At which pressure does the mean nearest-neighbour distance of Ba2TiSnO6 (Fm-3m) reach 2.124 Å, within 0.002 Å? Answered by PET-OMAD-S+D3(BJ) calculations in UPET. Only 0, 3, 6 and 9 GPa are available as settings.

At 0 GPa the result is 2.146 Å. The value is too high. Since pressure usually brings the atoms closer together, the next setting is 3 GPa, which gives 2.134 Å. A straight line through the last two results points to about 5.5 GPa. 6 GPa is the nearest setting and gives 2.123 Å. This lies within tolerance. No further runs are needed.